The task is to find the pressure that brings the mean nearest-neighbour distance of In3Sb2As (Imm2) to 2.686 Å, within 0.003 Å. Each run is a calculation with PBEsol in VASP 6.6.1. Calculations are available only at the following settings: 0, 1, 2 and 4 GPa.

The first run, at 0 GPa, gives 2.703 Å.

So far the result is too high. It is known that pressure usually brings the atoms closer together. The search therefore moves to 1 GPa. The value there is 2.685 Å.

That value falls within the tolerance, and the search stops here.